Searching crystals that contain nickel for a given maximum zone-centre phonon frequency without LO shift

Which of 10 crystals that contain nickel has a maximum zone-centre phonon frequency without LO shift of 273.57 cm⁻¹, within 4.00 cm⁻¹? To answer this, the candidates are calculated one at a time with PET-OMat-S in UPET 0.3.1. The candidates and their known values of mean atomic mass are shown below.

```
candidate           mean atomic mass (u)
In4Ni (I4_1/a)                     103.6
Fe3Ni2Rh (P3m1)                     64.6
VNi2Si (Pmm2)                       49.1
NiCuAgSn (Pmm2)                     87.2
Ti2Ta2Co5Ni (P4mm)                  81.1
FeCoNi2 (P4mm)                      58.0
MnNiGeSn (F-43m)                    76.2
Fe3CoNi7Pd (Pmm2)                   62.0
Ni2CuAg (Amm2)                      72.2
CoNi2Cu6Pt3 (Pmm2)                  95.2
```

Earlier results for crystals that contain nickel show that those with a higher mean atomic mass mostly have a lower maximum zone-centre phonon frequency without LO shift. This guides the choice.

The search starts with NiCuAgSn. It gives 203.21 cm⁻¹.

Since this is too low, Fe3Ni2Rh is chosen next. Its mean atomic mass, 64.6 u, is lower. It gives 266.15 cm⁻¹.

By a linear estimate, the target needs a mean atomic mass of about 61.9 u. Among the remaining crystals, Fe3CoNi7Pd is closest (62.0 u). It gives 274.46 cm⁻¹.

The value is close enough to 273.57 cm⁻¹. This crystal is therefore the answer.